### Screening of crystals that contain molybdenum for a given volume per atom

Among 10 crystals that contain molybdenum, we searched for one with a volume per atom of 20.5 Å³ to within 0.1 Å³. Each candidate was calculated in turn with r2SCAN+D3(BJ) as implemented in VASP.

The table below gives the known mean atomic mass for each candidate.

```
candidate         mean atomic mass (u)
NbMo3S8 (Pmm2)                    53.1
Ti2WMoS8 (Pm)                     52.7
Nb2WMoS8 (P3m1)                   60.2
MoO2 (P-3m1)                      42.6
ReMoS4 (R3m)                      68.4
Mo2Se3S (Pmn2_1)                  76.8
Mo2Te3Se (Pm)                    108.9
Mo2SeS3 (Imm2)                    61.2
WMoSe4 (Pmmn)                     99.3
NbReMo2S8 (Pmm2)                  60.6
```

Earlier results for crystals that contain molybdenum show that those with a higher mean atomic mass mostly have a larger volume per atom. This trend guides the choice of candidates. For the first candidate, Mo2Te3Se, the volume per atom came out as 24.5 Å³. With the result above the target, we turned to ReMoS4, whose mean atomic mass of 68.4 u is lower. It yielded 18.0 Å³. From the last two results, a linear estimate puts the target at a mean atomic mass of roughly 84.0 u. Among those left, Mo2Se3S is nearest with 76.8 u. It yielded 19.8 Å³. The last result fell short of the target. We therefore moved to a higher mean atomic mass and calculated WMoSe4 (99.3 u), obtaining 20.5 Å³. It is therefore the crystal that was looked for. The search required four runs.